### Setting the biaxial strain in the (010) plane to reach a wanted mean nearest-neighbour distance for AlCu (Pmmn)

We want the biaxial strain in the (010) plane that brings the mean nearest-neighbour distance of AlCu (Pmmn) to 2.560 Å, with a tolerance of 0.002 Å. To find it, we run calculations with PBE in VASP at several settings. The available settings are limited to 0, +1.2, +2.4 and +3.6 %.

Run one is at 0 % and yields 2.534 Å.

With the result too low, we use a piece of physics: stretching a crystal usually moves its atoms apart. That puts the next setting at +2.4 %, and the calculation gives 2.582 Å.

From the last two results, a straight line suggests about +1.3 %. So we try +1.2 %, the nearest available setting. The result is 2.559 Å.

The result falls within the tolerance, so the search is finished after three runs.